# The strain along [010] under uniaxial stress that gives HfTi2MoC4 (C2/m) a chosen volume per atom

The task is to find the strain along [010] under uniaxial stress that brings the volume per atom of HfTi2MoC4 (C2/m) to 10.563 Å³, within 0.010 Å³. Each run uses PET-OMAD-S in UPET 0.3.1. Only the settings -2.4, -1.2, 0, +1.2 and +2.4 % are available for this search.

The first run, at -2.4 %, gives 10.366 Å³.

The current value is too low. It is known that stretching a crystal usually gives it more volume. This points the search to 0 %, and the run there gives 10.496 Å³.

By a linear estimate from the last two runs, the target lies at about +1.2 %. At the nearest setting, +1.2 %, the result is 10.557 Å³.

This meets the target of 10.563 Å³ within the tolerance, so no further run follows.

The table below lists every run described above, in the order of execution.

| strain (%) | volume per atom (Å³) |
|---|---|
| -2.4 | 10.366 |
| 0 | 10.496 |
| 1.2 | 10.557 |